Which of 10 crystals of three elements has a band gap of 1.3 eV, within 0.1 eV? The band gap is calculated for one candidate at a time with PBE in GPAW. The crystal structures had been relaxed with PBEsol before these calculations. The table lists the known mean atomic mass of every candidate.

| candidate | mean atomic mass (u) |
|---|---|
| In8AsN7 (Fmm2) | 68.2 |
| FeSbS (P2_1/c) | 69.9 |
| HfRuN2 (P4/mmm) | 76.9 |
| ZnSnN2 (R-3m) | 53.0 |
| ScVCu2 (P4/mmm) | 55.7 |
| SrZrO3 (Imma) | 45.4 |
| Au2ClO3 (R-3m) | 79.6 |
| Cs2MnS2 (Ibam) | 77.0 |
| VPO5 (C2/c) | 23.1 |
| TiGeO4 (Cmmm) | 30.7 |

The choice follows a trend from earlier results for crystals of three elements: where the mean atomic mass is higher, the band gap is mostly smaller.

For ScVCu2, the first candidate, the calculated band gap is 0.0 eV.

The value is too low. Moving to a lower mean atomic mass, we take TiGeO4, whose mean atomic mass is 30.7 u, and obtain 1.3 eV.

This crystal is the one that was looked for, so the search ends after two runs.